Dependence of the uniaxial stress of TaNbRu6 (P4/mmm) on strain along [100] under uniaxial stress

A series of PBEsol calculations with VASP was used to identify the strain along [100] under uniaxial stress at which the uniaxial stress of TaNbRu6 (P4/mmm) comes to −3.361 GPa, within 0.400 GPa. Calculations are available only at the following settings: -1.5, -0.75, +0.75 and +1.5 %.

At +1.5 %, the calculation gives 4.005 GPa. Because more stretching needs more tensile stress, a value that is too high indicates on which side the target lies. The next run was therefore made at −0.75 % and yielded −1.716 GPa.

Drawing a straight line through the two most recent runs gives an estimate of about −1.40 %. The nearest setting available is −1.5 %, which yields −3.357 GPa. With the target of −3.361 GPa reproduced within the tolerance, the search is complete.